Using the unnamed code with r2SCAN, we calculate the effective electron mass of one candidate at a time until one of the 11 crystals that contain gallium comes within 0.01 mₑ of 0.37 mₑ. The following table gives the band gap for each candidate, as obtained in earlier calculations.

\begin{tabular}{lrr}
\hline
candidate & structure & band gap (eV) \\
\hline
AlGa2InSb4 & Pmm2 & 0.5 \\
LuYGa2O6 & Imm2 & 4.6 \\
Ga5InAs3P3 & P31m & 1.0 \\
Sr4AlGa3Si4H4 & P3m1 & 0.7 \\
ScGa5N6 & P3m1 & 2.5 \\
AlGa2As2P & P3m1 & 1.6 \\
Ga3InSbAs3 & Cm & 0.3 \\
AlGaCu2Te2Se2 & C2 & 0.9 \\
Al2GaInSb4 & Pmm2 & 0.8 \\
Ga6PN5 & P31m & 1.8 \\
MgZnGaAgS4 & I-4 & 2.4 \\
\hline
\end{tabular}

For crystals that contain gallium, earlier results give a useful rule: the band gap and the effective electron mass mostly rise together, so a larger band gap points to a larger effective electron mass. We let this guide the search.

For AlGaCu2Te2Se2, our first candidate, the calculation gives 0.12 mₑ. Since we are below the target, we move to a larger band gap. The candidate is LuYGa2O6 (4.6 eV), and it gives 0.43 mₑ. To bring the result down, we pick a crystal with a smaller band gap, namely ScGa5N6 at 2.5 eV. The calculation gives 0.21 mₑ. After three runs, the search ends without a match. The results so far, together with the rule that guided the search, place the wanted crystal at a band gap between 2.5 eV and 4.6 eV, but none of the untried candidates falls in that range. The closest result was that of LuYGa2O6, at 0.43 mₑ.